### On finding a specified effective electron mass among crystals of space group P4/mmm

This section searches 16 crystals of space group P4/mmm for an effective electron mass of 0.235 mₑ within 0.020 mₑ, calculating one candidate at a time with r2SCAN in VASP 6.6.1. Earlier calculations provide the band gap for all candidates. These values are collected below.

```
candidate   band gap (eV)
CaHf2PbO6           3.534
CsPbIBr2            1.794
BaPbO2              0.936
NaSr2AuO4           1.836
CaMg2SbN            0.465
Li6BiSb             0.811
YAl5N6              1.050
Mg2ZrHfO6           1.376
CaMg2AsN            0.400
CsGeIBr2            0.551
Sr3HfSn2O9          2.744
Ba3Ti2SnO9          2.210
CsLaSb2O7           0.768
Ba3Zr2TiO9          2.199
BaTaNO2             0.715
CsSnIBr2            0.471
```

For crystals of space group P4/mmm, previous calculations indicate that the effective electron mass is mostly larger where the band gap is larger. The candidates are selected on this basis. The first candidate is CsGeIBr2, whose effective electron mass comes out as 0.087 mₑ. The result falls short of the target. The next candidate is therefore YAl5N6, whose band gap is larger at 1.050 eV. Its result is 0.230 mₑ. The crystal sought has thereby been found, after two runs in total.